Let's find which of 11 crystals of space group I-42m that contain oxygen reaches an effective electron mass of 2.258 mₑ, within 0.080 mₑ. The effective electron mass of each candidate comes from PBE in GPAW, one at a time. We can start from what earlier calculations tell us, namely the minimum direct gap of each candidate:

\begin{tabular}{lr}
\hline
candidate & minimum direct gap (eV) \\
\hline
SrSn2PbO6 & 1.743 \\
Rb3NbO8 & 2.957 \\
LaAl2BiO6 & 2.587 \\
NaScSn2O6 & 1.592 \\
BaSrHf2O6 & 3.881 \\
Na3NbO8 & 2.810 \\
Zr3GeO8 & 4.164 \\
NaLaHf2O6 & 4.038 \\
KScTi2O6 & 1.991 \\
CaSn2PbO6 & 1.876 \\
Zr3TiO8 & 3.475 \\
\hline
\end{tabular}

Among crystals of space group I-42m that contain oxygen, a larger minimum direct gap has mostly gone with a larger effective electron mass in earlier results, so we can use the minimum direct gap as a guide.

1. For the first run we take SrSn2PbO6 and get 0.441 mₑ.
2. We're under the target, so the next candidate should have a larger minimum direct gap. Zr3TiO8 has 3.475 eV, and it comes out at 2.757 mₑ.
3. The linear estimate says a minimum direct gap of about 3.102 eV. The best match left is Rb3NbO8, with 2.957 eV, and it comes out at 2.261 mₑ.

Since the result is within the tolerance of the target value, this is the crystal we wanted.